Among 12 crystals of three elements, we want one whose density of states near the Fermi level comes to 0.25 states/eV per atom, within 0.01 states/eV per atom. Calculations run one candidate at a time with r2SCAN in VASP. The geometries come from an earlier relaxation with rev-vdW-DF2.

The table below lists the mean atomic mass of each candidate, which is already known.

| candidate | mean atomic mass (u) |
|---|---|
| TiReSe4 (P-6m2) | 91.66 |
| AlAgTe2 (R3m) | 97.51 |
| Sn2SeS3 (P3m1) | 68.76 |
| BeSiN2 (P-6m2) | 16.28 |
| Ga2Ge2Se5 (P-3m1) | 75.51 |
| MnFeSe2 (P-4m2) | 67.18 |
| HfTiTe4 (P-3m1) | 122.79 |
| B2AsN (P-3m1) | 27.64 |
| Si2SnC3 (P3m1) | 35.15 |
| AlCuTe2 (Amm2) | 86.43 |
| MoSnSe4 (P2/m) | 88.42 |
| ZrW2S6 (P-3m1) | 72.36 |

For crystals of three elements, earlier calculations suggest that the mean atomic mass and the density of states near the Fermi level tend to rise together: a higher mean atomic mass mostly means a higher density of states near the Fermi level. That guides which candidate to try. We start with MnFeSe2, which gives a density of states near the Fermi level of 0.43 states/eV per atom. The result is too high, so the next mean atomic mass should be lower. Si2SnC3 has 35.15 u. It gives 0.27 states/eV per atom. Following a straight line through the two latest results, we aim for a mean atomic mass of about 31.15 u. That points to B2AsN (27.64 u), which gives 0.25 states/eV per atom. So this is the one, and no further candidates need checking.